## Looking among crystals that contain titanium for a set formation energy

Which of 9 crystals that contain titanium has a formation energy of −2.849 eV/atom, to within 0.100 eV/atom? The formation energy is calculated with PBE in VASP, one candidate at a time. The mean nearest-neighbour distance of every candidate is already known from earlier calculations. The values are these.

\begin{tabular}{lrr}
\hline
candidate & structure & mean nearest-neighbour distance (Å) \\
\hline
Hf2Ti2C3N & R3m & 2.215 \\
TiWMoC2 & R3m & 2.122 \\
TiZnSb2 & R3m & 2.665 \\
LiTi2AlO6 & Pmm2 & 1.802 \\
TiSiO4 & P-3m1 & 1.698 \\
TiCu & P3m1 & 2.687 \\
TiGe2 & Fddd & 2.641 \\
HfTi3 & P4/mmm & 2.920 \\
CaTi2PbTeO5 & Amm2 & 2.059 \\
\hline
\end{tabular}

For crystals that contain titanium, earlier results link a larger mean nearest-neighbour distance with a higher formation energy in most cases. That trend steers the choice of candidate.

1. First candidate: Hf2Ti2C3N. It gives −1.147 eV/atom.
2. Too high. The next candidate should have a smaller mean nearest-neighbour distance, so TiSiO4 (1.698 Å) is tried. It gives −2.862 eV/atom.

That result meets the target of −2.849 eV/atom, and the search stops after two runs.